Which of 11 crystals that contain nitrogen has an elastic constant C11 of 150 GPa, within 10 GPa? We calculate the elastic constant C11 with PET-OMat-S in UPET 0.3.1, one candidate at a time. We start from the formation energy of each candidate, which earlier calculations provide. The values are collected below.

| candidate | formation energy (eV/atom) |
|---|---|
| TaRuN (P4/nmm) | -0.6433 |
| TaCrN2 (P-6) | -0.7064 |
| TiNb2N3 (I4/mmm) | -1.2094 |
| Hf3CN2 (P-3m1) | -1.5861 |
| Ti6VC2N5 (R3m) | -1.4245 |
| Mn2Co2N (P4/mmm) | -0.1079 |
| InBSbN (P3m1) | 0.1462 |
| HfTi3AlN3 (P-6m2) | -1.4887 |
| Al2InB2N5 (R3m) | -0.5875 |
| VInAsN (R3m) | -0.2008 |
| Nb2CrN3 (P-6m2) | -0.8652 |

For crystals that contain nitrogen, a higher formation energy mostly goes with a lower elastic constant C11, according to earlier results. This helps us decide which candidate to try. First we calculate Nb2CrN3 and obtain 491 GPa. Too high. Next is Mn2Co2N, whose formation energy is higher, at -0.1079 eV/atom. Its result is 220 GPa. Drawing a straight line through the last two points, we expect the target at a formation energy of about 0.0877 eV/atom. We pick InBSbN, whose formation energy of 0.1462 eV/atom is nearest, and get 156 GPa. This is within the tolerance, so this crystal is the one we were looking for.